## Selecting from crystals of space group I-42m by minimum direct gap

The task: find one of 11 crystals of space group I-42m whose minimum direct gap is 0.65 eV, within 0.10 eV. We calculate candidates one by one with PBEsol in the unnamed code. We already know the formation energy of every candidate from earlier calculations. Here they are.

| candidate | formation energy (eV/atom) |
|---|---|
| AlGaCu2S4 | -0.723 |
| K3NbO8 | -1.463 |
| Al4GeSb2Se | -0.194 |
| Mg2AlAgTe4 | -0.555 |
| BaNa2SiS4 | -1.349 |
| Ca2GaAgTe4 | -0.725 |
| Zr2HfTiS8 | -1.336 |
| LaScGa2O6 | -2.627 |
| Mg2GaAgS4 | -0.980 |
| KLi2AsO4 | -1.871 |
| MgCd2HgS4 | -0.725 |

The choice follows a trend from earlier results for crystals of space group I-42m: a higher formation energy mostly comes with a smaller minimum direct gap.

1. The first candidate is AlGaCu2S4. Its minimum direct gap comes out as 0.89 eV.
2. This is too high. So we pick a crystal with a higher formation energy: Mg2AlAgTe4, with -0.555 eV/atom. It gives 1.66 eV.
3. The result for Mg2AlAgTe4 moves away from the target. This goes against the rule of thumb. So the formation energy is not all that counts. The search goes on. We need a lower value, so we move to a higher formation energy. Al4GeSb2Se has -0.194 eV/atom and gives 0.67 eV.

This crystal fits the target of 0.65 eV. We end the search here.